At which pressure does the Fermi velocity of SnGeSiC (Pmm2) reach 8.548 ×10⁵ m/s, within 0.020 ×10⁵ m/s? I answer this with PBEsol calculations in VASP. The settings I can compute are limited to 0, 1.5, 3 and 4.5 GPa.

Starting at 1.5 GPa, I get 8.451 ×10⁵ m/s. This is too low. A single run does not tell me the direction, so I add a run at 4.5 GPa and get 8.652 ×10⁵ m/s. Drawing a straight line through the last two results puts the target near 2.9 GPa. At 3 GPa, the nearest setting, I obtain 8.560 ×10⁵ m/s. That is within the tolerance, so the search ends here.